Among 15 crystals of three elements, we look for an elastic constant C44 of 90 GPa, allowing a tolerance of 2 GPa. The elastic constant C44 is computed with PBE in VASP, one candidate at a time.

For each candidate, the volume per atom from earlier calculations is given in the table below.

| candidate | structure | volume per atom (Å³) |
|---|---|---|
| KBiO3 | R-3 | 17.963 |
| NaLiTe | P4/nmm | 25.326 |
| RbNbN2 | R-3m | 14.789 |
| Cs5Ca2As3 | I4/mmm | 40.429 |
| TiSi2C3 | I-4m2 | 11.409 |
| Zr3PtS8 | R-3m | 22.751 |
| Al3AsP2 | I-4m2 | 21.714 |
| Li2MnSn | Heusler | 16.606 |
| CoRuSi2 | P4/mmm | 11.741 |
| InBAs2 | P-4m2 | 20.874 |
| TlBiTe2 | R-3m | 36.259 |
| FeCoNi | I4mm | 11.191 |
| MgZnSe2 | R-3m | 20.155 |
| TiCoSb | half-Heusler | 17.025 |
| HgCdTe2 | R3m | 36.564 |

In crystals of three elements, as earlier results show, those with a larger volume per atom mostly have a lower elastic constant C44. The search is directed accordingly.

The search begins with MgZnSe2. Its elastic constant C44 is 14 GPa. Since the result is too low, the next candidate should have a smaller volume per atom. We choose FeCoNi, with 11.191 Å³, and obtain 91 GPa. This value agrees with the target of 90 GPa within the tolerance, so this crystal is the one looked for.